The aim is to find, among 11 crystals that contain vanadium, one with a formation energy of −2.3454 eV/atom within 0.0800 eV/atom. Candidates are calculated one by one using r2SCAN in VASP 6.6.1. For reference, the table below lists the mean nearest-neighbour distance of every candidate, taken from earlier calculations.

| candidate | structure | mean nearest-neighbour distance (Å) |
|---|---|---|
| VWO4 | P2_1 | 1.926 |
| TiVSi2Ge2 | F222 | 2.536 |
| TiV2WO8 | P2 | 1.893 |
| VGa | Cmcm | 2.528 |
| NbVC | P3m1 | 2.092 |
| TaNb4VC2N4 | Cm | 2.206 |
| SrVP2 | Cmce | 2.437 |
| V3Au2TeS6 | P-62m | 2.375 |
| Ta2VC3 | P-3m1 | 2.175 |
| VMnO4 | Cmmm | 1.903 |
| YV6Sn6 | P6/mmm | 2.798 |

Earlier results for crystals that contain vanadium show that those with a larger mean nearest-neighbour distance mostly have a higher formation energy, and this guides the choice of the next candidate.

The first candidate is YV6Sn6, with a calculated formation energy of −0.2588 eV/atom.

Since the value is too high, Ta2VC3 is tried next because of its smaller mean nearest-neighbour distance of 2.175 Å. Its result is −0.6502 eV/atom.

Too high. The next choice is TiV2WO8, whose mean nearest-neighbour distance of 1.893 Å is smaller, and it yields −2.7475 eV/atom.

From the last two results, a linear estimate places the target at about 1.947 Å in mean nearest-neighbour distance. Among those left, VWO4 is nearest, with 1.926 Å, and returns −2.3715 eV/atom.

With this result inside the tolerance, the crystal sought has been found.